The question here is at which biaxial strain in the (110) plane the mean nearest-neighbour distance of Ge3C (P-4m2) reaches 2.198 Å, within 0.001 Å. I answered it with MACE-MPA-0 calculations in MACE. Only a fixed set of settings could be run, namely -2.4, -1.2, 0, +1.2 and +2.4 %.

A first run at 0 % resulted in 2.185 Å. It is known that stretching a crystal usually moves its atoms apart. Because the current value was too low, this pointed to +1.2 % as the next setting, and the run there gave 2.191 Å.

According to a linear estimate, the target lies at about +2.6 %. The run at +2.4 %, as close to this as the settings allow, gave 2.198 Å. This is within the tolerance, so the search ended there after three runs.

The table below collects each of these runs in chronological order.

```
strain (%)  mean nearest-neighbour distance (Å)
0                                         2.185
1.2                                       2.191
2.4                                       2.198
```